Among 13 tin-doped crystals that contain nitrogen, we seek one with a change in volume per atom of 0.8 % within 0.1 %. The change in volume per atom is calculated for one candidate at a time with SevenNet-0 in SevenNet. Earlier calculations provide the distance to the site's neighbours for every candidate, as summarised in the following table.

| candidate | crystal structure | defect | mean distance to neighbours (Å) |
|---|---|---|---|
| Al2GaInN4 | Pm | Sn-doped, cell of 32 atoms | 2.1161 |
| Zr2HfTi2NbN6 | Amm2 | Sn-doped, cell of 24 atoms | 2.2819 |
| HfTi2CN2 | Imm2 | Sn-doped, cell of 30 atoms | 2.3026 |
| Sc3Al2N5 | R-3m | Sn-doped, cell of 40 atoms | 2.1810 |
| TaNb5N6 | Cm | Sn-doped, cell of 36 atoms | 2.2684 |
| Hf3Ti3C2N4 | Cm | Sn-doped, cell of 36 atoms | 2.3366 |
| Hf3InN4 | Pm-3m | Sn-doped, cell of 32 atoms | 2.3277 |
| YSc2InN4 | I-4m2 | Sn-doped, −0.75% biaxial strain in the (001) plane, cell of 40 atoms | 2.3256 |
| Zr2InN | P6_3/mmc | Sn-doped, cell of 32 atoms | 3.2251 |
| ScGaN2 | P3m1 | Sn-doped, cell of 36 atoms | 2.1143 |
| MgGeN2 | P3m1 | Sn-doped, cell of 36 atoms | 1.9796 |
| Si5GeN8 | R-3m | Sn-doped, cell of 28 atoms | 2.0935 |
| Zr3CN2 | P-3m1 | Sn-doped, cell of 24 atoms | 2.4602 |

As earlier results for tin-doped crystals that contain nitrogen show, candidates whose distance to the site's neighbours is larger usually have a change in volume per atom that is smaller. The search is steered by this trend.

1. Calculation of the change in volume per atom of Sn-doped HfTi2CN2, the first candidate, gives 2.0 %.
2. The value lies above the target. The next candidate, Sn-doped Zr3CN2, has a larger distance to the site's neighbours of 2.4602 Å and gives 0.8 %.

Accordingly, this is the crystal in question, and the search ends here.